The density of states near the Fermi level of Hf3Pt (P6_3/mmc) is to be brought to 1.02 states/eV per atom, within 0.01 states/eV per atom, by choosing the pressure. Calculations use PBEsol in Quantum ESPRESSO 7.5. Only the settings 0, 2.5, 5 and 10 GPa are available for calculation.

A first calculation at 5 GPa gives 0.98 states/eV per atom. The value is too low. The direction is not yet known, so a further run is made at 2.5 GPa. It yields 1.00 states/eV per atom.

A straight line through the last two runs reaches the target at about 0.0 GPa. The nearest available setting is 0 GPa, which gives 1.03 states/eV per atom. The deviation from 1.02 states/eV per atom is within the tolerance. In total, the search took three runs.